Target: a volume per atom of 23.36 Å³ ± 0.04 Å³ for RbF (rock salt). Setting varied: biaxial strain in the (110) plane. Method: PBE, run in GPAW 26.7.0. The accessible settings are limited to -3, -2, -1 and 0 %.

The search starts at 0 %, which gives 23.66 Å³. -2 % is chosen next, because the value is too high and stretching a crystal usually gives it more volume. It gives 23.11 Å³. A linear estimate from the last two runs gives about -1.1 %. The next run uses the nearest setting, -1 %, and gives 23.38 Å³. That is within the tolerance. The search stops here, after three runs.